Looking through crystals that contain sodium for a crystal with a given maximum zone-centre phonon frequency without LO shift

Using MACE with MACE-MPA-0, we go through 9 crystals that contain sodium, one at a time, to find a maximum zone-centre phonon frequency without LO shift of 130 cm⁻¹ within 20 cm⁻¹. Below, each candidate is listed with its mean atomic mass, which we already know.

| candidate | structure | mean atomic mass (u) |
|---|---|---|
| Na2La2Sb2O | Imm2 | 83.33 |
| NaMoS3 | cubic perovskite | 43.02 |
| Na7InO4 | Cmmm | 28.31 |
| NaNiO2 | C2/m | 28.42 |
| Na4PtRuSb4 | C2/m | 87.52 |
| NaCu3O2 | R-3m | 40.94 |
| NaScNb2O6 | P4/mmm | 34.98 |
| NaGaTeSe | P4mm | 74.82 |
| Na5In3O4 | I4/mmm | 43.62 |

Earlier results for crystals that contain sodium show that those with a higher mean atomic mass mostly have a lower maximum zone-centre phonon frequency without LO shift. We use this to guide the choice.

The search begins with NaNiO2, which gives 486 cm⁻¹.

We need to come down, so we try a higher mean atomic mass: NaGaTeSe at 74.82 u, which gives 135 cm⁻¹.

This is close enough, so the search ends with this crystal after two runs.